### Crystals that contain indium: identification of a crystal with a specified estimated Vickers hardness

One candidate at a time, GFN1-xTB calculations in tblite are used to find which of 11 crystals that contain indium reaches an estimated Vickers hardness of 3.25 GPa, to within 0.09 GPa. For reference, the mean nearest-neighbour distance of each candidate, known from previous calculations, is tabulated here.

| candidate | mean nearest-neighbour distance (Å) |
|---|---|
| In3AsP2 (P-4m2) | 2.5905 |
| In8AsP7 (R3) | 2.5569 |
| Ga5InP6 (Cm) | 2.4386 |
| Ga3In2P5 (C2) | 2.4453 |
| AlGa2In3P6 (P3m1) | 2.4780 |
| In3AsP2 (P6_3mc) | 2.5898 |
| GaInAs2 (P3m1) | 2.5160 |
| Ga2InAs3 (P6_3mc) | 2.4857 |
| Al10GaInAs12 (Amm2) | 2.4160 |
| Al4GaInAs2P4 (C2) | 2.4112 |
| AlGaInP3 (Cm) | 2.4112 |

In earlier results for crystals that contain indium, the estimated Vickers hardness is mostly lower where the mean nearest-neighbour distance is larger. This was taken as a guide for the search among crystals that contain indium. For In8AsP7, taken first, the estimated Vickers hardness is found to be 4.01 GPa. To bring the value down, In3AsP2 (P-4m2) is calculated (mean nearest-neighbour distance 2.5905 Å, larger): 2.94 GPa. From a straight line through the latest two points, a mean nearest-neighbour distance of about 2.5808 Å is expected. In3AsP2 (P6_3mc) (2.5898 Å) is calculated next: 3.23 GPa. This crystal is the one sought, and the search ends here.